**The mean nearest-neighbour distance of ZnCdO2 (P3m1) as a function of biaxial strain in the (0001) plane**

At which biaxial strain in the (0001) plane does ZnCdO2 (P3m1) reach a mean nearest-neighbour distance of 2.0289 Å, within 0.0010 Å? We answer this with PBEsol calculations in VASP. Runs can only be done at -2, -1, 0, +1 and +2 %.

We start at 0 % and obtain 2.0182 Å. Next comes +1 %, chosen because stretching a crystal usually moves its atoms apart and the value so far is too low. This run gives 2.0234 Å. A straight line through the last two runs reaches the target at about +2.1 %. The nearest available setting is +2 %, which gives 2.0286 Å. Since this falls within the tolerance, no further run is needed.